We want to find the share of As replaced by P at which the lattice parameter b of CaAs3 (C2/m) reaches 7.2356 Å, within 0.0200 Å. To answer this, we run calculations with r2SCAN in VASP. Only the settings 0, 16.7, 66.7, 83.3 and 100 % are open to us for calculations.

The search starts at 83.3 %, where the result is 7.3072 Å.

We are above the target but cannot yet tell which way to go, so we run at 100 % as well. This gives 7.2306 Å.

Since the value is within the tolerance, the search ends.